Using HSE06@PBE in GPAW, we calculate the minimum direct gap of 14 crystals that contain molybdenum one at a time until we find one at 3.22 eV, within 0.02 eV. Before these calculations, the structures had already been relaxed with PBE+D3(BJ).

For each candidate we already know the mean atomic mass, as shown below.

| candidate | mean atomic mass (u) |
|---|---|
| WMoSe4 (Pm) | 99.28 |
| WMo3Se3S5 (P3m1) | 72.41 |
| Mo2TeSe3 (P-3m1) | 92.74 |
| W2Mo2Se5S3 (Pm) | 87.55 |
| Mo2SeS3 (Pmm2) | 61.18 |
| WMoO4 (P-6m2) | 57.30 |
| Mo2TeSe2S (P3m1) | 84.92 |
| MoTeS (P6_3mc) | 85.20 |
| WMoSe4 (P-3m1) | 99.28 |
| W2Mo2TeS7 (P3m1) | 75.97 |
| WMoSeS3 (Pm) | 75.82 |
| MoSnTeO8 (P3m1) | 42.75 |
| WMo2Se3S3 (Cm) | 78.76 |
| Mo4Te3S5 (Pm) | 77.24 |

A useful guide comes from earlier results for crystals that contain molybdenum: where the mean atomic mass is higher, the minimum direct gap is mostly smaller.

1. We started with WMoSe4 (P-3m1), which gives 1.96 eV.
2. The target lies higher, so we went to a crystal with a lower mean atomic mass: WMoO4, at 57.30 u, which gives 2.06 eV.
3. The result is below the target, which points to a crystal with a lower mean atomic mass. Next is MoSnTeO8 (42.75 u), giving 3.21 eV.

With this value inside the tolerance, the search is complete and this crystal is the answer.